For SrZrC2I2 (Cm), the biaxial strain in the (001) plane is varied until the mean nearest-neighbour distance comes to 2.272 Å within 0.001 Å. Method: LDA, program: SIESTA. No settings other than 0, +0.8, +1.6 and +2.4 % can be run.

The search begins at 0 %, which gives 2.262 Å. Because stretching a crystal usually moves its atoms apart, and the value obtained so far is too low, the search was moved to +1.6 %. This run gave 2.269 Å.

The last two runs, joined by a straight line, put the target near +2.29 %. At +2.4 %, the nearest available setting, 2.272 Å is obtained. The result lies within the tolerance of the target, so the search was ended after three runs.